Target: a band gap of 2.143 eV, within 0.100 eV, from a pool of 9 crystals that contain lanthanum. Each run covers one candidate, using PBEsol in GPAW 26.7.0. Prior to these calculations, each structure was relaxed using PBE.

Known values of mean atomic mass for all candidates:

```
candidate  structure  mean atomic mass (u)
CaLaAlO4        I4mm                  38.6
KLaZr2O6        Amm2                  45.6
KLaTi2O6        Amm2                  37.0
LaSn2Pb       P4/mmm                 145.9
KLaHf2O6        Amm2                  63.1
KLaSn2O6        Pmm2                  51.1
Li6LaYAs4       P2/m                  47.4
LaPt2SiGe     P4/nmm                 126.0
LaTaPb2O6     P4/mmm                  83.0
```

Guiding the search is a trend seen earlier in crystals that contain lanthanum, whose members with a higher mean atomic mass mostly show a smaller band gap.

The first candidate is LaTaPb2O6, with a band gap of 0.000 eV.

Too low. Moving to a lower mean atomic mass, we try KLaTi2O6 (37.0 u) and get 2.094 eV.

That matches the target of 2.143 eV, and the search among crystals stops here.